The target is a minimum direct gap of 5.97 eV ± 0.01 eV for NaF (rock salt). The thickness of a film with (001) faces is varied and each setting is evaluated with LDA in Quantum ESPRESSO. Calculations are available only at the following settings: 4.5, 6.8, 9 and 11.3 Å.

An initial run at 4.5 Å gives 5.84 eV.
An extreme setting was tried first. Its result was too low, which leaves only the settings on one side of it. Of these, 6.8 Å is run next and gives 5.92 eV.
The target is not yet reached, though the direction is correct. At 9 Å the result is 5.98 eV.
This agrees with the target within the tolerance. The search ends after three runs.